**Tuning the volume per atom of ZnN2O6 (Pa-3) by biaxial strain in the (110) plane**

We determine the biaxial strain in the (110) plane at which the volume per atom of ZnN2O6 (Pa-3) reaches 11.332 Å³, within 0.030 Å³, using PBEsol calculations in VASP. Calculations are available only at -4.5, -3, -1.5 and 0 %.

A first run at −4.5 % returns 11.181 Å³. It is known that stretching a crystal usually gives it more volume. As the result was too low, the search moved to −1.5 % and obtained 11.520 Å³.

A straight line through the two most recent points meets the target near −3.2 %. The run at −3 %, the nearest possible setting, yields 11.347 Å³. The search ends at −3 %, where the result, 11.347 Å³, agrees with 11.332 Å³ within the tolerance.